# A crystal with a set minimum direct gap among crystals that contain germanium

Target: a minimum direct gap of 2.124 eV, within 0.070 eV. Candidates: 12 crystals that contain germanium. Method: r2SCAN+D3(BJ) in VASP, one candidate per run. Earlier calculations give the mean nearest-neighbour distance of each candidate:

```
candidate  structure  mean nearest-neighbour distance (Å)
SiGe11          P3m1                               2.4335
GeSiC2        P6_3mc                               1.8997
MgGeAs2        I-42d                               2.4703
GeSiC2         P-6m2                               1.8167
Si3GeS8        I-42m                               2.1504
GeSeS           C2/m                               2.4548
GeS2       CdI2 type                               2.4008
GeSe2           Ibam                               2.3699
In2Ge2O7       Fd-3m                               1.9439
GeO2          rutile                               1.8849
CsLaGe2O6     P4/mmm                               2.0934
AlGePS          P3m1                               2.3180
```

Within crystals that contain germanium, earlier results indicate that the minimum direct gap is mostly smaller where the mean nearest-neighbour distance is larger. This guides which candidate comes next.

The search starts with MgGeAs2, which gives 1.310 eV. Below the target. Next is AlGePS, whose mean nearest-neighbour distance is smaller at 2.3180 Å, giving 2.170 eV. With this result, the crystal sought is found after two runs.